Calculations with revTPSS, run in VASP, can tell us at which thickness of a film with (010) faces the ionisation energy of Ga3InAs4 (Cm) comes to 5.33 eV, within a tolerance of 0.02 eV. The atomic positions and cell shapes come from an earlier relaxation with PBE, a different method from the one used for the values themselves. It helps to keep in mind that the calculations cover just 4.1, 6.2, 8.3 and 10.4 Å, and nothing beyond these settings.

At 10.4 Å, the starting point, the result is 5.07 eV. The first run already used a setting at one end of the available range, and its result came out too low. That leaves only settings on one side to try, so the next run uses 6.2 Å. It gives 5.32 eV. With this, the target of 5.33 eV is met within the tolerance, and no further runs are needed.